### Crystals that contain oxygen screened for a given elastic constant C11

This search looked among 11 crystals that contain oxygen for one with an elastic constant C11 of 230.1 GPa, within 6.0 GPa, calculating one candidate after another with MACE-MPA-0 in MACE. Values of the formation energy from earlier calculations are given below for all candidates.

| candidate | structure | formation energy (eV/atom) |
|---|---|---|
| LiAlSn2O6 | R3 | -2.14 |
| ThGeO4 | I4_1/amd | -2.96 |
| YTiO3 | cubic perovskite | -3.13 |
| InCuSn2O6 | R3 | -1.50 |
| HfNbO4 | P-42_1m | -3.11 |
| Li4CS6O | P31m | -0.47 |
| TiSbO3 | R3m | -2.14 |
| SrZr2PbO6 | Fm-3m | -2.95 |
| Li2PtOsO6 | R-3 | -1.30 |
| Ca2TiSnO6 | P4/mmm | -2.72 |
| Mg2Zn2GeSn3O12 | R3 | -1.95 |

The candidates were ordered using earlier results for crystals that contain oxygen: in those, a higher formation energy mostly meant a lower elastic constant C11. The search began with LiAlSn2O6, which gave 265.0 GPa. Too high, so the search moved to a higher formation energy, choosing Mg2Zn2GeSn3O12 at -1.95 eV/atom. It gave 281.4 GPa. Against the rule of thumb, Mg2Zn2GeSn3O12 took the result further from the target. The formation energy was clearly not the only factor, and the search continued. Being too high, the result pointed to a higher formation energy. Li2PtOsO6 (-1.30 eV/atom) was calculated next and gave 233.3 GPa. The crystal sought had been found, after three runs.